## Screening crystals that contain gallium for a prescribed minimum optical phonon frequency

The question to be answered is which of 12 crystals that contain gallium has a minimum optical phonon frequency of 178.0 cm⁻¹, within 6.0 cm⁻¹. The minimum optical phonon frequency is calculated for one candidate at a time with PBEsol in VASP 6.6.1.

The table below lists the bulk modulus of the candidates, taken from earlier calculations.

```
candidate      structure  bulk modulus (GPa)
GaCuS2          P6_3/mmc               77.01
Ga2Cu2TeS3            C2               76.57
Ga3InSbAs3            Cm               59.53
Y2GaInO6              R3              162.35
TaGaNi2          Heusler              214.47
GaAlP2             I-42d               85.89
Ta3GaRu2          P4/mmm              208.25
Al2GaIn3P6          P3m1               74.99
AlGaCO              P3m1              127.35
GaAl3N4            I-42m              198.19
TaGaPt      half-Heusler              195.09
GaIn3SbAs3          Pmm2               54.21
```

Among crystals that contain gallium, a higher bulk modulus has mostly been found to go with a higher minimum optical phonon frequency. The choice of candidates is guided accordingly.

GaIn3SbAs3 is calculated first. The result is 39.6 cm⁻¹. As the result is too low, TaGaPt is taken next, its bulk modulus of 195.09 GPa being higher. The calculation gives 174.6 cm⁻¹. This result is within the tolerance of the target, so the search among the crystals is complete.